The aim was to find the strain along [1-100] under uniaxial stress for which the mean nearest-neighbour distance of MgZn5O6 (P3m1) equals 1.986 Å to within 0.001 Å. To this end, PET-OMat-S+D3(BJ) calculations were run with UPET 0.3.1. Only the settings -3, -1.5, 0, +1.5 and +3 % can be used for the runs.

The first run, at −3 %, gave 1.979 Å.
A value that is too low has been obtained up to this point. Since stretching a crystal usually moves its atoms apart, the setting 0 % is selected next, and the result is 1.985 Å.
The tolerance is met, and the search is concluded with two runs in total.